Target: an ionisation energy of 6.47 eV, within 0.10 eV, among 12 films with (100) faces. Candidates are calculated sequentially with PBE in SIESTA.

Values of band gap from earlier calculations are available for all candidates:

```
candidate,crystal structure,film,band gap (eV)
WO3(100),P4/ncc,5.3 Å,2.61
Al2SbAs(100),P-4m2,14.8 Å,0.54
Pd2TeSe3(100),P2_1,18.2 Å,0.43
Zr3Sn2O10(100),–,"9 Å, Sn at the surface",0.44
Sc5InN6(100),C2/m,9.6 Å,0.62
LiMnAsO4(100),I-4,12.4 Å,1.57
Zr2SiSnO8(100),I-4m2,3.4 Å,2.32
CsAuBr3(100),I4/mmm,7.9 Å,1.27
HfSnO4(100),Cmmm,10.3 Å,0.96
K2S3(100),Cmc2_1,14.7 Å,1.32
ZrTiO4(100),Pmma,5.8 Å,2.18
TiNbO4(100),P-42_1m,9.5 Å,0.16
```

In earlier results for films with (100) faces, crystals whose band gap is larger mostly have an ionisation energy that is higher as well. This trend steers the search.

For the first candidate, Al2SbAs(100), the result is 4.71 eV. The result lies below the target. We therefore move to a larger band gap and try LiMnAsO4(100) (1.57 eV), which gives 5.89 eV. A straight line through the last two results puts the target at a band gap of about 2.08 eV. Of the remaining candidates, ZrTiO4(100) comes closest (2.18 eV), and it gives 6.26 eV. From the last two results, a linear estimate places the target at about 2.53 eV in band gap. Among those left, WO3(100) is nearest, with 2.61 eV, and returns 8.20 eV. Drawing a straight line through the two most recent results points to a band gap near 2.23 eV. We therefore try Zr2SiSnO8(100) (2.32 eV) and obtain 6.53 eV. This crystal meets the target of 6.47 eV, which concludes the search after five runs.